# The share of Sb replaced by As at which GaSb (zinc blende) reaches the wanted lattice parameter a

Our aim was to tune the share of Sb replaced by As until the lattice parameter a of GaSb (zinc blende) came within 0.020 Å of 5.949 Å. All runs were done in GPAW with LDA. Our choice was restricted to the settings we could actually run, which were 0, 25, 50, 75 and 100 %.

At 100 %, the result is 5.632 Å. The value from the first run, at the extreme setting, was too low. With only one direction left to go, we moved on to 50 %. This run gave 5.842 Å. From a straight line through the last two runs we expect the target at about 25 %. The nearest setting is 25 %, giving 5.945 Å. That lies within the tolerance of the target, so no more runs are needed.